Exercise: at which biaxial strain in the (010) plane does the volume per atom of HfTi3O8 (Cm) reach 12.85 Å³, within 0.03 Å³? We answer this with SevenNet-l3i5+D3(BJ) calculations in SevenNet 0.13.0. Consider only -1.2, 0, +1.2 and +2.4 %, since runs at any other setting are not possible here.

We begin at 0 % and obtain 12.67 Å³. The value so far is too low. Since stretching a crystal usually gives it more volume, the next setting is +1.2 %. It gives 12.85 Å³. Since this agrees with the target 12.85 Å³ within the tolerance, the search stops here.